Which of the films with (010) faces has the wanted work function

Target: a work function of 4.388 eV, within 0.050 eV. Candidates: 11 films with (010) faces. Each is calculated in turn with PBE in GPAW 26.7.0.

Each candidate's mean nearest-neighbour distance is already known from earlier calculations, as listed below.

| candidate | crystal structure | film | mean nearest-neighbour distance (Å) |
|---|---|---|---|
| TiGe2(010) | Fddd | 8.7 Å | 2.610 |
| Ca2GeSn(010) | Amm2 | 9.4 Å | 2.922 |
| TaNbP4(010) | Cm | 4.9 Å | 2.387 |
| TiSi(010) | Cmmm | 12.6 Å | 2.643 |
| WMo3Si8(010) | Immm | 7.9 Å | 2.541 |
| CoNiSiGe(010) | Pmn2_1 | 10.7 Å | 2.325 |
| PtSi(010) | Pnma | 5.5 Å | 2.403 |
| TiTaAl3Ag(010) | Amm2 | 4.0 Å | 2.736 |
| BaPSe3(010) | P2_1/c | 12.2 Å | 2.439 |
| CoWP(010) | Pnma | 5.6 Å | 2.283 |
| HfTiSiC(010) | Pmc2_1 | 14.4 Å | 2.252 |

Earlier results for films with (010) faces suggest that a larger mean nearest-neighbour distance usually comes with a smaller work function. The search uses this.

The search starts with CoWP(010), which gives 4.855 eV. Since the value is too high, WMo3Si8(010) is tried next for its larger mean nearest-neighbour distance of 2.541 Å. It gives 4.435 eV. A match. Search finished after two runs.